## Setting the density of states near the Fermi level of Ti (hcp) by adjusting the strain along [11-20] under uniaxial stress

This section determines the strain along [11-20] under uniaxial stress for which Ti (hcp) attains a density of states near the Fermi level of 0.934 states/eV per atom, to within 0.007 states/eV per atom, using r2SCAN calculations in VASP. The geometries were taken from an earlier relaxation with PBEsol. Runs can be carried out only at 0, +1.5, +3 and +4.5 %, so the answer has to be found among these settings.

Starting at +1.5 %, the calculation returns 0.884 states/eV per atom.

The result so far is too low, but with only one point the direction of change is not yet known. A second run at +4.5 % gives 1.004 states/eV per atom.

Drawing a straight line through the last two runs places the target near +2.8 %. The closest setting that can be used is +3 %, and there the result is 0.933 states/eV per atom.

The value now agrees with the target of 0.934 states/eV per atom within the tolerance, and the search is complete after three runs.